The goal is to find, among 11 crystals of space group R-3m, one with a density of 10.5 g/cm³ ± 0.4 g/cm³. Each candidate is calculated with PET-OMat-S in UPET 0.3.1. The mean atomic mass of each candidate is already known:

<table>
<tr><th>candidate</th><th>mean atomic mass (u)</th></tr>
<tr><td>InHgO2</td><td>87</td></tr>
<tr><td>CoRh</td><td>81</td></tr>
<tr><td>AgPt</td><td>151</td></tr>
<tr><td>LiMoC2</td><td>32</td></tr>
<tr><td>NiSnTe2</td><td>108</td></tr>
<tr><td>NbAgN2</td><td>57</td></tr>
<tr><td>IrRu3</td><td>124</td></tr>
<tr><td>Ta6Al7</td><td>98</td></tr>
<tr><td>CaHgI2F2</td><td>89</td></tr>
<tr><td>CaTi4S8</td><td>38</td></tr>
<tr><td>Co3Ge2Se2</td><td>69</td></tr>
</table>

Among crystals of space group R-3m, a higher mean atomic mass has mostly gone with a higher density in earlier results. The search uses this to pick candidates. First, NbAgN2 is calculated, giving a density of 7.4 g/cm³. The result is below the target. We move to a higher mean atomic mass and try CoRh (81 u), which gives 10.6 g/cm³. This crystal meets the target of 10.5 g/cm³ within tolerance, so the search stops.